Runs with PBE in Quantum ESPRESSO 7.5 determine at which strain along [001] under uniaxial stress the transverse strain of SrTe (rock salt) equals 0.155 %, within 0.030 %. The available runs cover -2.4, -1.2, +1.2 and +2.4 % and no other settings.

We start at +1.2 % and obtain −0.151 %. The value so far is too low. Since a crystal that is stretched in one direction usually shrinks across it, the search moves to −2.4 %, which gives 0.314 %.

A linear estimate from the last two runs puts the target near −1.2 %. We run at −1.2 %, the closest available setting, and obtain 0.155 %. This lies within the tolerance of the target, so the search ends here.